The aim here is to find the strain along [010] under uniaxial stress that gives NaHO (Cmcm) a band gap of 2.67 eV, within 0.01 eV. I ran the calculations with LDA in GPAW. Before these calculations, the crystal structures were relaxed with PBE. The settings are limited to -4.5, -3, -1.5 and 0 %, so any run has to use one of them.

At -3 %, the first run gave 2.72 eV. The result lies above the target, but one run says nothing about the direction, so I added a run at 0 %. That gave 2.61 eV. Following a straight line through the last two runs leads to about -1.6 %. The nearest available setting, -1.5 %, gave 2.67 eV. Since this lies within the tolerance, no further runs were needed. The search took three runs in total.